Choice of biaxial strain in the (0001) plane for a target maximum zone-centre phonon frequency without LO shift in ScAlGa2N4 (R3m)

The task in this entry is to find the biaxial strain in the (0001) plane at which the maximum zone-centre phonon frequency without LO shift of ScAlGa2N4 (R3m) comes to 699.0 cm⁻¹, with a tolerance of 2.0 cm⁻¹. I use PBE in VASP. Calculations can be done at -0.8, 0, +0.8 and +1.6 % and at no other settings.

I start at 0 % and obtain 688.7 cm⁻¹.

That is too low, and one run does not show which way to go, so I make a second run at -0.8 %. It gives 699.6 cm⁻¹.

This is within the tolerance, so I stop here.

The runs, interpolated, place the exact value 699.0 cm⁻¹ near -0.756 %.